# Si2GeSn3N8 (Pm): finding the right strain along [010] under uniaxial stress for a target volume per atom

Take Si2GeSn3N8 (Pm). Which strain along [010] under uniaxial stress gives it a volume per atom of 13.90 Å³, to within 0.01 Å³? We'll find out by running PET-OMat-S in UPET 0.3.1. The choices are -1.5, -0.75, 0, +0.75 and +1.5 %. Those are the only settings we can run.

We start at 0 %. That gives 13.83 Å³.

Right now we are too low. Here is the physics: stretching a crystal usually gives it more volume. That points to +0.75 %. The result is 13.90 Å³.

Close enough to 13.90 Å³. We can stop.